# Which of the crystals of space group P-62m has the elastic constant C13 I need

I looked for a crystal among 14 crystals of space group P-62m with an elastic constant C13 of 299.1 GPa, give or take 10.0 GPa. Each candidate was calculated in turn with MACE-MPA-0 in MACE. The volume per atom of each candidate is already known from earlier calculations, and I list it in the table below.

\begin{tabular}{lr}
\hline
candidate & volume per atom (Å³) \\
\hline
TaW2N3 & 10.124 \\
Ni6Sn2P & 13.355 \\
LiY3Se2S3 & 35.795 \\
Sc6VTe2 & 22.452 \\
Al2Pd & 15.412 \\
Zr6TiTe2 & 21.878 \\
HfRhSi & 15.895 \\
NbGaP & 15.661 \\
Zr3Al3NiCu2 & 16.430 \\
Zr3Al3Cu2Pd & 17.223 \\
ThZnIr & 20.497 \\
Fe6Ge2C & 10.967 \\
CoMoB & 10.204 \\
ZrPdSi & 16.573 \\
\hline
\end{tabular}

Among crystals of space group P-62m, a larger volume per atom has mostly gone with a lower elastic constant C13 in earlier results, so I let that guide which candidate to try.

For ThZnIr, the first one I calculated, the elastic constant C13 is 103.5 GPa.

Since the result is below the target, I picked TaW2N3, with a smaller volume per atom of 10.124 Å³. Its result is 290.8 GPa.

That is close enough to 299.1 GPa, so the search ends with this crystal.